## Si3CO8 (C2): finding the biaxial strain in the (001) plane that gives a chosen volume per atom

At which biaxial strain in the (001) plane does the volume per atom of Si3CO8 (C2) come to 12.66 Å³, within 0.03 Å³? I answered this with MACE-MPA-0 calculations in MACE. The settings are limited to -1.5, -0.75, 0, +0.75 and +1.5 %, so any run has to use one of them.

The search began at 0 %, with a result of 12.34 Å³. The value so far is too low. Since stretching a crystal usually gives it more volume, I moved to +1.5 %, which gave 12.68 Å³. Since this lies within the tolerance, no further runs were needed. The search took two runs in total. Between the runs, an interpolation puts the exact value of 12.66 Å³ at about +1.412 %.